At what biaxial strain in the (10-10) plane does the volume per atom of Hf3N2 (R3m) come to 13.80 Å³ within 0.03 Å³? I determined this with PBEsol calculations in SIESTA 5.4.2. The available runs cover -1.6, -0.8, 0, +0.8 and +1.6 % and nothing in between.

I start at 0 % and get 13.64 Å³. With the value too low, I used what is known from physics: stretching a crystal usually gives it more volume. That pointed me to +1.6 %, and the run gave 13.92 Å³.

The linear estimate from the last two points is +0.91 %. I take +0.8 % as the nearest available setting. It gives 13.78 Å³. That is within the tolerance, so I ended the search here after three runs.